# Effect of pressure on the lattice parameter b of TaWMo2Si8 (Cmm2)

The question is which pressure brings the lattice parameter b of TaWMo2Si8 (Cmm2) to 7.891 Å, within 0.003 Å. It is answered with PBEsol in GPAW. Values are available at 0, 1.5, 3 and 6 GPa. Other settings have no entries.

At 0 GPa, the first run gives 7.906 Å. The value so far is too high. Since pressure usually shortens the lattice parameters, the next run uses 3 GPa. It gives 7.876 Å. By a straight line through the last two points, the target lies at about 1.5 GPa. Nearest setting: 1.5 GPa. Result: 7.891 Å. This matches the target of 7.891 Å within the tolerance. The search stops after three runs.

The following table gives every run in order.

```
pressure (GPa)  b (Å)
0               7.906
3               7.876
1.5             7.891
```